Selecting from crystals of three elements by minimum direct gap

The question is which of 11 crystals of three elements has a minimum direct gap of 0.72 eV, within 0.10 eV. The minimum direct gap is calculated for one candidate at a time with LDA in SIESTA 5.4.2. The geometries were not optimized with the present method. They had been relaxed with HSE06 in advance. The mean atomic mass is already known for each candidate and is listed in the following table.

```
candidate  structure  mean atomic mass (u)
GaCuS2         I-42d                  49.3
Mg3Hg2Se5      I-4m2                  86.9
SrCa4O5         C2/m                  32.8
Al2BAs3         Imm2                  48.3
HfSi5N8          I-4                  30.8
AlCuTe2        I-42d                  86.4
Ag2GeS3       Cmc2_1                  64.1
Mg2CdSe3          Cc                  66.3
AlGa2N3         P3m1                  34.7
SrZnO2          Pnma                  46.2
TaNO          P2_1/c                  70.3
```

The choice of the next candidate is guided by earlier results for crystals of three elements, in which a higher mean atomic mass is mostly accompanied by a smaller minimum direct gap.

The first candidate is AlGa2N3, with a calculated minimum direct gap of 2.61 eV.

As the value is too high, a candidate with a higher mean atomic mass is selected, namely TaNO, with 70.3 u. Its result is 2.06 eV.

The result lies above the target. Moving to a higher mean atomic mass, the next candidate is Mg3Hg2Se5 (86.9 u), which gives 0.65 eV.

The result matches the target of 0.72 eV within the tolerance, so this crystal is the one sought, found after three runs.